### Finding the share of Se replaced by Te that brings Sn4Se3S5 (R3m) to a chosen formation energy

At which share of Se replaced by Te does the formation energy of Sn4Se3S5 (R3m) reach −0.332 eV/atom, within 0.006 eV/atom? Calculations with MACE-MPA-0 in MACE answer this. Only the settings 0, 33.3, 66.7 and 100 % are available for calculation.

We start at 0 % and obtain −0.377 eV/atom. The search starts at an extreme setting, and the value there is too low. That leaves only one direction to go. Setting 33.3 % comes next and yields −0.334 eV/atom. That meets the target of −0.332 eV/atom within the tolerance, so no further runs are needed.